Target band gap 2.79 eV, tolerance 0.20 eV, among 10 crystals of two elements. Calculations one candidate at a time, r2SCANh in VASP. Known in advance for all candidates: the mean atomic mass.

\begin{tabular}{lrr}
\hline
candidate & structure & mean atomic mass (u) \\
\hline
CaF2 & fluorite & 26 \\
Na2S & antifluorite & 26 \\
CdSe & zinc blende & 96 \\
SrO & zinc blende & 52 \\
BeTe & zinc blende & 68 \\
AgBr & rock salt & 94 \\
SrCl2 & fluorite & 53 \\
HfS2 & CdI2 type & 81 \\
SiS2 & Ibam & 31 \\
NaH & rock salt & 12 \\
\hline
\end{tabular}

For crystals of two elements, mean atomic mass and band gap have mostly moved in opposite directions in earlier results: a higher mean atomic mass, a smaller band gap. Candidates are picked accordingly. Starting with CdSe, the band gap comes out as 1.57 eV. Being below the target, this result points to a crystal with a lower mean atomic mass. HfS2, whose mean atomic mass is 81 u, gives 1.93 eV. The last two results, joined by a straight line, place the target near a mean atomic mass of 45 u. Of the remaining candidates, SrO (52 u) is closest. Result 3.64 eV. Linear estimate from the last two results: mean atomic mass about 66 u. Closest remaining candidate BeTe (68 u) gives 2.84 eV. This crystal meets the target within tolerance, found after four runs. End of search.